The task is to find which of 10 selenium-doped crystals has a change in volume per atom of 4.72 %, within 0.20 %. We shall calculate the change in volume per atom with r2SCAN in the unnamed code, taking one candidate after another. From earlier calculations we already know the distance to the site's neighbours of each candidate:

| candidate | crystal structure | defect | mean distance to neighbours (Å) |
|---|---|---|---|
| V5S4 | I4/m | Se-doped, cell of 27 atoms | 2.497 |
| GaTe | rock salt | Se-doped, cell of 32 atoms | 2.834 |
| ZnO | rock salt | Se-doped, cell of 54 atoms | 2.363 |
| VRuN | I-4m2 | Se-doped, cell of 30 atoms | 2.389 |
| ZnGeO3 | R3c | Se-doped, cell of 40 atoms | 2.271 |
| Cs2RbF3 | Fmmm | Se-doped, −1.2% biaxial strain in the (110) plane, cell of 30 atoms | 3.292 |
| TaNbP2 | Pc | Se-doped, cell of 32 atoms | 2.592 |
| ZnAl2O4 | spinel | Se-doped, cell of 56 atoms | 2.164 |
| NbAlO4 | C2/m | Se-doped, cell of 48 atoms | 2.283 |
| Al2AsP | P3m1 | Se-doped, cell of 48 atoms | 2.542 |

For selenium-doped crystals, earlier results suggest that the change in volume per atom is mostly smaller where the distance to the site's neighbours is larger. This is our guide in choosing the next candidate.

The first candidate is Se-doped ZnGeO3. Its change in volume per atom comes out as 5.21 %. We are above the target, so we go to Se-doped VRuN, whose distance to the site's neighbours is larger at 2.389 Å. This gives 4.85 %. That is close enough to the target of 4.72 %, so the search ends with this crystal.